Using vdW-DF-C09 in SIESTA 5.4.2, I look for the biaxial strain in the (001) plane at which the density of Sr2ZnN2 (I4/mmm) equals 4.68 g/cm³, within 0.01 g/cm³. Runs are available at 0, +0.75, +1.5 and +2.25 % and at no other setting.

I begin with 0 %, which yields 4.85 g/cm³.

The value so far is too high. Since stretching a crystal usually lowers its density, I know which side to search on, and I try +0.75 % next. It gives 4.80 g/cm³.

The linear estimate from the last two runs is about +2.55 %. I use +2.25 %, the nearest available setting, which gives 4.68 g/cm³.

Close enough: the search finishes here, after three runs in total.